Finding a target band gap among crystals of space group C2 that contain oxygen

We are looking for a crystal among 10 crystals of space group C2 that contain oxygen whose band gap is 2.644 eV, give or take 0.070 eV. Each candidate is calculated separately with LDA in GPAW 26.7.0.

For each candidate, the formation energy is known from previous calculations:

| candidate | formation energy (eV/atom) |
|---|---|
| ScInSi2O7 | −3.02 |
| BaSr2Zn3O6 | −2.36 |
| LaYTaNbO8 | −3.59 |
| BaSr2Co3O6 | −1.91 |
| LaYTa2O8 | −3.61 |
| La3Y3Nb2O14 | −3.69 |
| Si3SnO8 | −2.66 |
| V2CdHgO7 | −2.05 |
| LuY2ScTa4O16 | −3.61 |
| V2ZnCdO7 | −2.25 |

We can use a trend from earlier results here. For crystals of space group C2 that contain oxygen, those with a higher formation energy mostly have a smaller band gap.

We start with BaSr2Co3O6, which gives 0.000 eV. Too low. We pick LaYTaNbO8, whose formation energy is lower at −3.59 eV/atom, and obtain 3.759 eV. A straight line through the last two results puts the target at a formation energy of about −3.09 eV/atom. Among the remaining candidates, ScInSi2O7 comes nearest (−3.02 eV/atom), and it gives 3.728 eV. Since the result is too high, the next candidate should have a higher formation energy. We take BaSr2Zn3O6 (−2.36 eV/atom) and get 2.332 eV. The last two results give a linear estimate of about −2.51 eV/atom for the formation energy. Of the crystals still left, Si3SnO8 is closest at −2.66 eV/atom. Its result is 3.488 eV. After five runs, the search ends without a match. Going by the results so far and the rule we used to choose candidates, the crystal we want should have a formation energy between −2.66 eV/atom and −2.36 eV/atom, but none of the untried candidates falls in that range. The closest result was the one for BaSr2Zn3O6, at 2.332 eV.